I search for the pressure that gives MgCdSn2S4 (Cmmm) a change in volume per atom of -2.7 % (tolerance 0.3 %), calculating with r2SCAN in VASP 6.6.1. My calculations are restricted to 2, 4, 6 and 8 GPa, so the answer has to come from those runs.

I start at 6 GPa, which gives -7.5 %.
This falls short of the target. I do not yet know the direction, so the second run is at 2 GPa. Result: -2.8 %.
That is within the tolerance, so I stop here after two runs.